We search 14 crystals of space group P-6c2 that contain oxygen for a formation energy of -3.02 eV/atom within 0.05 eV/atom, running PBE+U in VASP on one candidate after another.

The table below lists the volume per atom of each candidate from earlier calculations.

| candidate | volume per atom (Å³) |
|---|---|
| CsVSi3O9 | 14.34 |
| RbFeAs3O9 | 16.68 |
| RbCaV3O9 | 18.99 |
| NaNiAs3O9 | 14.93 |
| VTlGe3O9 | 15.32 |
| KVGe3O9 | 15.12 |
| CsVGe3O9 | 15.84 |
| BaVGe3O9 | 14.97 |
| KMnP3O9 | 14.52 |
| BaCr4O9 | 15.42 |
| RbCoP3O9 | 14.31 |
| SrVSi3O9 | 13.14 |
| RbVSi3O9 | 13.93 |
| KVSi3O9 | 13.64 |

Among crystals of space group P-6c2 that contain oxygen, those with a larger volume per atom mostly have a higher formation energy, according to earlier results. We use this to choose the next candidate. Starting with BaVGe3O9, we obtain -2.42 eV/atom. Too high. The next choice is KVSi3O9, with a smaller volume per atom of 13.64 Å³, and it returns -2.91 eV/atom. The straight line through the two latest results hits the target near a volume per atom of 13.34 Å³. SrVSi3O9, at 13.14 Å³, is the nearest remaining choice and returns -3.14 eV/atom. After three runs, the search stops with no hit. The rule that guides it points to a volume per atom from 13.14 Å³ to 13.64 Å³, and the remaining candidates all lie outside that window. KVSi3O9 comes closest, with -2.91 eV/atom.